# CuSn (NiAs type): setting the volume per atom by pressure

We look for the pressure that gives CuSn (NiAs type) a volume per atom of 17.6 Å³, to within 0.1 Å³. Each run is an r2SCAN calculation in the unnamed code. For this search, the available settings are 0, 2, 4 and 6 GPa. Values in between cannot be calculated.

We start at 0 GPa. The result is 18.6 Å³. Here the result is too high. It is known that pressure lowers the volume per atom. Following this, we try 2 GPa. It yields 18.2 Å³. Still short of the target. Going further, to 4 GPa, gives 17.9 Å³. By a straight line through the last two points, the target lies at about 6.0 GPa. The run at 6 GPa, the nearest setting, gives 17.6 Å³. That is close enough to 17.6 Å³. The search stops after four runs.